Our candidates are 12 crystals that contain tungsten. The goal is a density of 14.7 g/cm³, within 0.3 g/cm³. Each calculation uses PBEsol in VASP and covers one crystal. Here is the mean atomic mass of each candidate. These values are already known.

\begin{tabular}{lrr}
\hline
candidate & structure & mean atomic mass (u) \\
\hline
Zn6WTeN8 & Pm & 50.99 \\
Ti2WCN2 & P3m1 & 53.27 \\
TiTaWC3 & P3m1 & 74.78 \\
TaW2Mo3 & Pm & 139.41 \\
W2Si3Ge & C2/m & 87.43 \\
Hf5WN6 & P4/mmm & 96.69 \\
NbVWMoO10 & Pmm2 & 41.69 \\
Hf3VWC5 & R3m & 83.03 \\
CoW2 & Fmmm & 142.20 \\
AlWN2 & P-6m2 & 59.71 \\
GaWN2 & P6\_3/mmc & 70.39 \\
TaWSi2Ge2 & Cm & 94.37 \\
\hline
\end{tabular}

Earlier results give us a rule of thumb for crystals that contain tungsten. When the mean atomic mass is higher, the density is mostly higher too. This guides which candidate we try.

Our first calculation is for W2Si3Ge. It gives 10.6 g/cm³. This is too low, so we go to a crystal with a higher mean atomic mass. That is CoW2, with 142.20 u. Its result is 17.1 g/cm³. Too high. The next candidate should have a lower mean atomic mass. We choose TaW2Mo3, whose mean atomic mass is 139.41 u, and get 14.6 g/cm³. So the search ends here, after three runs. This is the crystal we wanted.